# Matching a wanted volume per atom within crystals that contain lutetium

Among 12 crystals that contain lutetium, I looked for one with a volume per atom of 12.39 Å³, within 0.60 Å³. I calculated the volume per atom with SevenNet-0 in SevenNet, one candidate at a time.

Each candidate is listed below with its mean atomic mass, known in advance.

| candidate | structure | mean atomic mass (u) |
|---|---|---|
| LuNiAg2O4 | C2/m | 64.17 |
| LuScSi2O7 | C2 | 35.28 |
| LuInO3 | Pnma | 67.56 |
| LuY2Bi3O9 | P31m | 74.91 |
| Lu2YAlO6 | I4/m | 56.18 |
| LuAuGe | P6_3mc | 148.19 |
| Cs2LuTa2O8 | P4/mmm | 71.59 |
| LaLu2SbO6 | R32 | 70.66 |
| LuNbO4 | Cmmm | 55.31 |
| LuVSe4 | I4_1/amd | 90.30 |
| LaLuSn6 | P4/mmm | 128.27 |
| Lu2VAsS8 | I-4m2 | 61.02 |

I chose candidates using a trend from earlier results for crystals that contain lutetium. Within this group, a higher mean atomic mass is mostly accompanied by a larger volume per atom. For the first candidate, LaLuSn6, I obtained 26.77 Å³. To bring the value down, I turned to a crystal with a lower mean atomic mass. That was Lu2YAlO6, at 56.18 u, which gave 12.13 Å³. Since this result is within the tolerance, I stopped here. This is the crystal the search was for.